### Which strain along [100] under uniaxial stress gives HfO2 (P4_2/nmc) the wanted density

Problem: at which strain along [100] under uniaxial stress does the density of HfO2 (P4_2/nmc) reach 10.331 g/cm³, within 0.004 g/cm³? I answer this with MACE-MPA-0 calculations in MACE. I can only carry out calculations at -1.6, -0.8, 0, +0.8 and +1.6 % and at no other setting.

The first run, at 0 %, gives 10.355 g/cm³. +1.6 % is the next setting I try, because the value is too high and stretching a crystal usually lowers its density. It yields 10.307 g/cm³. A straight line through the last two runs reaches the target at about +0.80 %. The nearest available setting is +0.8 %, which gives 10.332 g/cm³. This satisfies the tolerance, so no further run is needed.

I collect all of these runs in the following table, in the order in which I made them.

```
strain (%)  density (g/cm³)
0                    10.355
1.6                  10.307
0.8                  10.332
```